We want the mean nearest-neighbour distance of KLaHfTiO6 (F-43m) to equal 2.0856 Å, within 0.0020 Å. The setting we vary is the pressure. Each run is a PBEsol calculation in VASP 6.6.1. Only the following settings can be chosen for a run: 0, 3, 6, 9 and 12 GPa.

At 0 GPa, the first calculation yields 2.1271 Å.

The current value is too high. Here the physics helps, since pressure usually brings the atoms closer together. The next setting is therefore 3 GPa. It gives 2.1158 Å.

The last two runs define a straight line. That line hits the target near 11.0 GPa. We run at 12 GPa, the nearest setting, and obtain 2.0861 Å.

The result is close enough to the target of 2.0856 Å. We can stop the search now.